Target: a work function of 4.0 eV, within 0.1 eV. Candidates: 15 films that contain silicon. Method: PBEsol in the unnamed plane-wave code, one crystal per run. Earlier calculations give the following values of mean nearest-neighbour distance for the candidates:

```
candidate,crystal structure,film,mean nearest-neighbour distance (Å)
NiPdSi(010),Amm2,16.9 Å,2.3256
TiPtSi(010),Pnma,3.8 Å,2.4941
MoSiC2(11-20),P3m1,4.6 Å,1.8605
NiRuSi4(101),P4/mmm,6.4 Å,2.3070
TiNiSi4(11-20),R-3m,9.1 Å,2.3259
TiSi2(001),Fddd,10.6 Å,2.5109
Pt4Si2GeSn(100),–,"7 Å, Sn at the surface",2.4277
HfPtSi(001),Pnma,15.0 Å,2.5413
Hf2Si(100),I4/mcm,6.5 Å,2.6675
IrRuSiGe(110),P4mm,10.3 Å,2.4964
W2Si3Ge(010),Cmmm,4.0 Å,2.5090
Co2Pd4Si3(010),Amm2,10.3 Å,2.3317
Co5Si3Ge2(100),C2/m,12.0 Å,2.2876
Ru2Si(100),Pnma,5.2 Å,2.4258
ZrSi(100),Pnma,10.4 Å,2.5588
```

In earlier results for films that contain silicon, candidates with a larger mean nearest-neighbour distance mostly showed a smaller work function. That trend guides the selection here.

1. First up is ZrSi(100), with a calculated work function of 2.7 eV.
2. The result falls short, so we pick NiRuSi4(101), with a smaller mean nearest-neighbour distance of 2.3070 Å. Its result is 5.1 eV.
3. According to a straight line through the two most recent results, the target corresponds to a mean nearest-neighbour distance of about 2.4224 Å. The candidate closest to this value is Ru2Si(100), with 2.4258 Å, and it produces 4.5 eV.
4. The last two results, joined by a straight line, indicate a mean nearest-neighbour distance of about 2.5248 Å. The next candidate is therefore TiSi2(001), whose mean nearest-neighbour distance of 2.5109 Å is closest, and the calculation gives 3.8 eV.
5. A straight line through the last two results suggests a mean nearest-neighbour distance near 2.4866 Å. TiPtSi(010), at 2.4941 Å, is the nearest remaining candidate and yields 4.5 eV.
6. Too high. We move to a crystal with a larger mean nearest-neighbour distance, namely W2Si3Ge(010) (2.5090 Å), which gives 4.5 eV.

After six runs, the search stops here without a match. To meet the target of 4.0 eV, the mean nearest-neighbour distance would need to lie between 2.5090 Å and 2.5109 Å, and no untried candidate has a value in that window. The nearest we came was TiSi2(001), with 3.8 eV.